To find out which strain along [0001] under uniaxial stress brought the mean nearest-neighbour distance of Zn2TeS (R3m) to 2.4510 Å (within 0.0007 Å), I did a series of calculations in GPAW 26.7.0 with PBE. The set of settings open to calculation was 0, +0.75, +1.5 and +2.25 %, and nothing else.

The starting point was 0 %, and the run there gave 2.4377 Å.

Since stretching a crystal usually moves its atoms apart and the current value was too low, the next run went to +1.5 %. That run gave 2.4465 Å.

A straight line through the last two runs reached the target at about +2.27 %. The nearest available setting was +2.25 %, which gave 2.4514 Å.

The result was within the tolerance, which ended the search after three runs.